**Matching a required elastic constant C33 within crystals of two elements**

Among 14 crystals of two elements, an elastic constant C33 of 396.84 GPa, within 20.00 GPa, is sought. Each candidate is calculated in turn with PBEsol in the unnamed code.

For each candidate, the volume per atom from earlier calculations is:

\begin{tabular}{lrr}
\hline
candidate & structure & volume per atom (Å³) \\
\hline
SiGe & NiAs type & 17.57 \\
AuSn & NiAs type & 22.55 \\
Ge3Sb4 & P6\_3/m & 32.56 \\
TaN & NiAs type & 10.44 \\
AlAu2 & I4/mmm & 16.14 \\
NbO2 & I4\_1/a & 11.60 \\
MgCu2 & P6/mmm & 13.87 \\
Zr3C2 & P-3m1 & 15.28 \\
WO3 & P6/mmm & 14.97 \\
NbGe2 & P6\_222 & 15.87 \\
Ti2N & rutile & 12.03 \\
PaSb2 & P4/nmm & 26.31 \\
Ti3N2 & R-3m & 10.93 \\
SmY & NiAs type & 32.18 \\
\hline
\end{tabular}

Among crystals of two elements, those with a larger volume per atom have mostly had a lower elastic constant C33 in earlier results, and the search uses this.

1. AuSn is calculated first and gives 169.20 GPa.
2. The value falls short of the target, so the next candidate has a smaller volume per atom. MgCu2, at 13.87 Å³, gives 123.37 GPa.
3. The result for MgCu2 moved away from the target, against the rule of thumb, so volume per atom is not all that counts. Since the value falls short, we turn to Ti3N2, with a smaller volume per atom of 10.93 Å³. The result is 423.32 GPa.
4. The last two results, joined by a straight line, suggest a volume per atom of about 11.19 Å³. The nearest candidate still available is NbO2 at 11.60 Å³. It gives 394.92 GPa.

The result is within the tolerance. This crystal is the one sought, found after four runs.